Setting the volume per atom of Si3Ge (R3m) through the biaxial strain in the (0001) plane

Runs with r2SCAN in the unnamed code are to find the biaxial strain in the (0001) plane at which the volume per atom of Si3Ge (R3m) is 20.3 Å³, within 0.1 Å³. Choice of setting is restricted to -2, -1, 0, +1 and +2 %.

Beginning at 0 %: 20.7 Å³. Stretching a crystal usually gives it more volume. With the value too high, this points to -2 %, which gives 20.1 Å³. By a linear estimate the target lies at about -1.3 %. Next run at -1 %, the nearest setting: 20.4 Å³. This is within tolerance, and the search ends after three runs.